**Finding the thickness of a film with (10-10) faces that gives Al3CoNi2 (P-3m1) a chosen mean nearest-neighbour distance**

Problem: find the thickness of a film with (10-10) faces for which the calculated mean nearest-neighbour distance of Al3CoNi2 (P-3m1) lies within 0.002 Å of 2.429 Å. Method: MACE-MPA-0, in MACE 0.3.16. Only the following settings are available for runs: 7, 10.5, 14 and 17.5 Å.

The first run, at 17.5 Å, gives 2.448 Å.

The result at the extreme setting exceeds the target, which leaves settings on a single side. Of these, 10.5 Å is the next to run, and it returns 2.430 Å.

The value falls within the tolerance, so no further runs are needed. In all, the search took two runs.